The question is at which pressure the minimum direct gap of Sr2TiSnO6 (Pmm2) reaches 4.33 eV, within 0.01 eV. I answer it with HSE06+D3(BJ)-ATM calculations in the unnamed plane-wave code. All structures used here had first been relaxed with PBEsol. The set of settings I can compute is fixed to 0, 2.5, 5 and 7.5 GPa, and no other setting can be checked.

My first calculation is at 0 GPa, with a result of 4.43 eV. 2.5 GPa is my second choice: the first run sat at one end of the available settings and returned a value that was too high, so the remaining options all lie on one side. The run with 2.5 GPa gives 4.33 eV. With 4.33 eV at 2.5 GPa, the target of 4.33 eV is met. I needed two runs.